# Picking out one of the silicon-doped crystals with a given substitution energy

We have 11 silicon-doped crystals and want the one whose substitution energy is 1.4 eV, within 0.1 eV. Each candidate gets its own PBE calculation in CP2K, one after another. The earlier calculations give us the change in volume per atom of every candidate, as the table shows:

| candidate | crystal structure | defect | change in volume (%) |
|---|---|---|---|
| PbF2 | fluorite | Si-doped, cell of 24 atoms | 4.196 |
| AlInCdO4 | R3m | Si-doped, cell of 28 atoms | 0.299 |
| Al2SbP | R3m | Si-doped, cell of 28 atoms | -2.240 |
| ScAlGa2N4 | P-42m | Si-doped, cell of 32 atoms | -0.632 |
| RuAs2 | Pnnm | Si-doped, cell of 24 atoms | -0.421 |
| Cu3SbSe4 | I-42m | Si-doped, cell of 32 atoms | -2.715 |
| Y2PCl3 | P4/mmm | Si-doped, cell of 24 atoms | 1.287 |
| Ge2Sn | P3m1 | Si-doped, cell of 24 atoms | -0.611 |
| Lu4P2S3 | P-6m2 | Si-doped, cell of 27 atoms | 1.228 |
| Na3AsS4 | I-43m | Si-doped, cell of 32 atoms | -1.182 |
| Ge | Ia-3 | Si-doped, cell of 32 atoms | -0.630 |

For silicon-doped crystals, earlier results show that the change in volume per atom and the substitution energy mostly rise together, with a larger change in volume per atom going along with a higher substitution energy, and that guides the search.

The first candidate is Si-doped ScAlGa2N4, with a substitution energy of 0.0 eV. We're below the target, so we pick Si-doped Y2PCl3, whose change in volume per atom of 1.287 % is larger. That gives 1.8 eV. The linear estimate from the last two results is a change in volume per atom of about 0.861 %. Of those left, Si-doped Lu4P2S3 is nearest, with 1.228 %, and it comes out at 1.7 eV. We're above the target, so we pick Si-doped AlInCdO4, whose change in volume per atom of 0.299 % is smaller. That gives 1.4 eV. This is the one we wanted, and the search ends after four runs.